At which biaxial strain in the (001) plane does the density of WO3 (ReO3 type) reach 6.96 g/cm³, within 0.02 g/cm³? This was determined by PBEsol calculations in CP2K 2026.2. The available settings are limited to 0, +1, +2 and +3 %.

The search begins at 0 %, where the result is 7.09 g/cm³. So far the value is too high. It is known that stretching a crystal usually lowers its density. The search therefore continues with +1 %, and the result is 6.96 g/cm³. This agrees with the target of 6.96 g/cm³ within the tolerance, and the search ends after two runs.